The question was at which thickness of a film with (100) faces the work function of YMnSi (P4/nmm) reaches 3.36 eV, within 0.01 eV. I answered it with PBEsol calculations in VASP. The setup allows runs at 3.9, 5.8, 7.8 and 9.7 Å, but not at any other setting.

First I tried 9.7 Å and got 3.55 eV. After the first result came back too high at an end of the range, the search could only go one way. 7.8 Å was next in line and returned 3.46 eV.

Still short of the target after a step the right way, I tried 3.9 Å, which gave 3.30 eV. The results at 3.9 Å and 7.8 Å bracket the target, so 5.8 Å came next. That gave 3.36 eV. With that, the target of 3.36 eV is met within the tolerance, and the search is done.